I looked for a crystal with a band gap of 1.80 eV, within 0.07 eV, among 14 films that contain indium, working through them one at a time with PBEsol in the unnamed plane-wave code. For each candidate, the mean nearest-neighbour distance is known from earlier calculations. Here they are:

```
candidate,crystal structure,film,mean nearest-neighbour distance (Å)
InNi2AuPd2Sb2(100),–,"7 Å, Au at the surface",2.50
GaIn4Sb3As2(010),Cm,4.4 Å,2.61
Ga2In3As5(11-20),R3m,6.3 Å,2.52
AlInSbP(11-20),R3m,4.2 Å,2.45
Al2In2P3N(11-20),P3m1,7.7 Å,2.25
AlInAu(001),–,"9 Å, In at the surface",2.78
InAgS2(010),Pna2_1,8.2 Å,2.43
In5P3N2(11-20),R3m,3.9 Å,2.23
InHgPSe(11-20),R3m,6.3 Å,2.51
GaIn2P3(11-20),P3m1,4.1 Å,2.39
InF3(11-20),R-3c,5.4 Å,2.00
Sc3InN4(11-20),R-3m,4.8 Å,2.17
ZrInAgTe3(010),P2_1/m,4.1 Å,2.75
Al2In3As2P3(11-20),R3m,4.1 Å,2.41
```

Since earlier results for films that contain indium show that a larger mean nearest-neighbour distance mostly comes with a smaller band gap, I let this guide the choice. For InHgPSe(11-20), the first one I calculated, the result was 1.03 eV. Since the result was below the target, I moved to GaIn2P3(11-20), with a smaller mean nearest-neighbour distance of 2.39 Å, and got 1.77 eV. That matches 1.80 eV, so this crystal is the one the search was after.